Which of the crystals that contain chromium has the wanted band gap?

The task is to find, among 10 crystals that contain chromium, one with a band gap of 4.072 eV, within 0.100 eV. Candidates are calculated one after another with PBE0 in VASP. All calculations start from structures previously relaxed with r2SCAN. For all candidates, the mean atomic mass is known in advance:

```
candidate  structure  mean atomic mass (u)
Na2CrNiF7       Imma                    26
CuCrO2          R-3m                    37
Na3CrF6        P-31c                    23
CrAgO2          R-3m                    48
Na3CrCl6       P-31c                    33
Rb3Cr2Cl9   P6_3/mmc                    49
Na3CrI6        P-31c                    88
CrAuO2          R-3m                    70
CrPO4           Cmcm                    24
Na3CrBr6       P-31c                    60
```

For crystals that contain chromium, earlier results suggest that the band gap is mostly smaller where the mean atomic mass is higher. We use this as a guide.

1. We start with Na3CrI6, which gives 2.874 eV.
2. Because the last result is too low, the next choice is CrAuO2, a crystal with a lower mean atomic mass (70 u). It gives 2.870 eV.
3. With CrAuO2, the result moved the wrong way. The rule of thumb is only a rough guide, and the mean atomic mass is not all that matters. We carry on. Since the result is below the target, the next candidate should have a lower mean atomic mass. We choose Rb3Cr2Cl9 (49 u), which gives 4.559 eV.
4. A linear estimate from the last two results places the target near a mean atomic mass of 55 u. The nearest remaining candidate is Na3CrBr6 (60 u), which yields 4.010 eV.

This crystal therefore meets the target of 4.072 eV, and the search is complete.